To determine the biaxial strain in the (0001) plane at which VSnSe2S2 (P3m1) attains a mean nearest-neighbour distance of 2.5011 Å, within 0.0010 Å, a series of LDA calculations was carried out in SIESTA. Calculations are available only at -1.6, -0.8, 0, +0.8 and +1.6 %, so the search is confined to these settings.

A first run at 0 % produces 2.5131 Å.
Because stretching a crystal usually moves its atoms apart, a result that is too high points to the side of the range where -1.6 % lies, and the run at that setting gave 2.5006 Å.
This is close enough to the target of 2.5011 Å, and the search ended after two runs.
Exactly 2.5011 Å would correspond, by interpolation between the runs, to roughly -1.536 %.